For 12 crystals that contain niobium, the formation energy is calculated with PBE in VASP 6.6.1, candidate by candidate, until one reaches -2.254 eV/atom within 0.100 eV/atom.

Earlier calculations provide the mean nearest-neighbour distance for the candidates as follows.

```
candidate	mean nearest-neighbour distance (Å)
NbCr2C3 (P-3m1)	2.101
ZrNbC2 (P4/mmm)	2.285
NbMo3N4 (Pm-3m)	2.179
NbWSiC (P4/mmm)	2.388
TiNb2CN2 (P-3m1)	2.171
TaNb2CN2 (P3m1)	2.232
Nb3WO8 (Pmmm)	2.019
HfNb3O8 (C222)	2.042
BaCaNb2O6 (P4mm)	2.168
NaSc2NbO6 (P4mm)	2.024
Ta2NbMo2C5 (I4/mmm)	2.204
NbInO4 (Cmmm)	2.018
```

Among crystals that contain niobium, a larger mean nearest-neighbour distance mostly goes with a higher formation energy, according to earlier results. This guides the choice of candidates. For NbWSiC, the first candidate, the result is 0.368 eV/atom. The result lies above the target. Next is NbCr2C3, whose mean nearest-neighbour distance of 2.101 Å is smaller, and the calculation gives -0.090 eV/atom. Since the value is above the target, a crystal with a smaller mean nearest-neighbour distance is chosen next. This is NbInO4, at 2.018 Å, and it gives -2.218 eV/atom. That is within the tolerance, which ends the search with this crystal.